Among 9 crystals of space group Imma that contain carbon, we look for a formation energy of 0.4708 eV/atom, allowing 0.0600 eV/atom. Candidates are calculated one after another with PET-OMat-S in UPET 0.3.1. We list the known mean atomic mass for each candidate here.

| candidate | mean atomic mass (u) |
|---|---|
| Nb2CN | 52.96 |
| TiNbC2 | 41.20 |
| Si5C2 | 23.49 |
| TiTaC2 | 63.21 |
| NbVC2 | 41.97 |
| ZrHfC2 | 73.43 |
| SiGeC | 37.58 |
| Si2C | 22.73 |
| Hf2CN | 95.75 |

Earlier results for crystals of space group Imma that contain carbon show that those with a higher mean atomic mass mostly have a lower formation energy, which guides our choice among them.

Our first calculation, for TiNbC2, yields −0.7295 eV/atom. Since the value falls short, we try Si2C, whose mean atomic mass is lower at 22.73 u. It gives 0.4464 eV/atom. That matches the target of 0.4708 eV/atom, so this is the crystal sought.